The task: find the biaxial strain in the (0001) plane at which Ni2AsP (P-6m2) has a Fermi velocity of 5.339 ×10⁵ m/s, within 0.030 ×10⁵ m/s. We calculate with LDA in CP2K 2026.2. Here the calculation accepts only a few settings, namely 0, +1, +2 and +3 %.

We start with +2 % and obtain 5.182 ×10⁵ m/s. That is too low, and one run does not show which way to go, so we try +1 %. It gives 5.349 ×10⁵ m/s. This result meets the target within the tolerance, and the search ends. Between the runs, an interpolation places exactly 5.339 ×10⁵ m/s at about +1.06 %.